At which pressure does Nb3VN4 (R-3m) reach a mean nearest-neighbour distance of 2.160 Å, to within 0.002 Å? This is settled by PET-OMat-S calculations run in UPET. Available settings for the runs: 0, 5, 10 and 15 GPa, and no others.

A first run is made at 0 GPa and gives 2.174 Å. Current result is too high, and pressure usually brings the atoms closer together. That points to 5 GPa, which comes out at 2.161 Å. That is within tolerance, so the search stops here.